# Candidates from crystals that contain sodium with a required density

This search goes through 14 crystals that contain sodium to find one with a density of 5.47 g/cm³ within 0.10 g/cm³. The calculations use r2SCAN in the unnamed plane-wave code, one crystal at a time.

The following table lists the candidates together with their known mean atomic mass.

```
candidate           mean atomic mass (u)
KNaInHg (P4/nmm)                   94.37
Na3SbSe4 (I-43m)                   63.33
NaCu7O4 (C2/m)                     44.32
Na3SbSe3S (R3m)                    57.46
BaNaZrBiO6 (F-43m)                 55.65
NaH (rock salt)                    12.00
NaTiO2 (R3m)                       25.71
NaAlGa (P4/nmm)                    39.90
NaLi3Nb4O12 (C2)                   30.37
Na2MgC2O6 (R-3)                    17.30
Cs2NaCoF6 (R-3m)                   46.17
NaBiSe2 (R-3m)                     97.48
NaTlTe2 (I-4m2)                   120.64
NaGaSnS4 (I-4)                     48.52
```

Since earlier results for crystals that contain sodium show that a higher mean atomic mass mostly goes with a higher density, the mean atomic mass serves as a guide in this search.

For BaNaZrBiO6, the first crystal calculated, the result is 6.41 g/cm³. The result lies above the target. We therefore move to a lower mean atomic mass and calculate NaLi3Nb4O12 (30.37 u), which yields 4.16 g/cm³. Following a straight line through the last two results, the target should lie near a mean atomic mass of 45.09 u. The closest remaining candidate, NaCu7O4 at 44.32 u, gives 5.45 g/cm³. This is the crystal that was looked for, so the search ends here.